The pressure at which the lattice parameter a of Ti2Pt3Ir3B2 (P4mm) attains 3.863 Å, to within 0.002 Å, is to be determined. For this purpose, calculations are carried out with PBE using the unnamed code. The settings open to calculation are restricted to 0, 3, 6 and 12 GPa.

The starting point is 0 GPa, for which 3.912 Å is found.

The value obtained so far is too high. Since pressure usually shortens the lattice parameters, the next run is made at 6 GPa, which gives 3.887 Å.

From a straight line through the two most recent results, the target is expected at about 11.8 GPa. At 12 GPa, the closest setting available, 3.863 Å is obtained.

This is within the tolerance, and the search ends.